To find the biaxial strain in the (0001) plane that gives Sc2P3H3O9 (P6_3/m) a density of 2.165 g/cm³ (within 0.009 g/cm³), we ran a series of PBE calculations in VASP. For this question, the choice is limited to 0, +1.2, +2.4 and +3.6 %, since those are the only settings at which runs are possible.

A first calculation at 0 % returns 2.233 g/cm³.

The current value is too high, and stretching a crystal usually lowers its density. This points to +1.2 % as the next setting. The run gives 2.189 g/cm³.

A linear estimate from the last two runs puts the target near +1.9 %. We run at +2.4 %, the closest available setting, and get 2.143 g/cm³.

Neither +1.2 % nor +2.4 % gives a result within the tolerance, although the target of 2.165 g/cm³ falls between them and no setting lies in between. The nearer one is +2.4 %, with 2.143 g/cm³. Linear interpolation suggests the target would be reached at about +1.8 %.